**Target lattice parameter c for Zr3Hf3Al6C10 (P3m1): search over pressure**

Calculations with PBE in GPAW 26.7.0 are used to determine the pressure at which the lattice parameter c of Zr3Hf3Al6C10 (P3m1) equals 27.5168 Å, within 0.0300 Å. Calculations are available only at the following settings: 0, 2.5, 5 and 10 GPa.

Run 1 is made at 0 GPa and gives 27.6032 Å. It is known that pressure usually shortens the lattice parameters. As the value was too high, the search moved to 2.5 GPa, and the result was 27.4701 Å. The target of 27.5168 Å falls between the results for 0 GPa and 2.5 GPa, which are neighbouring settings. Both results miss it by more than the tolerance. The nearest is 2.5 GPa, which gives 27.4701 Å. On a straight line between the two, the target corresponds to roughly 1.6 GPa.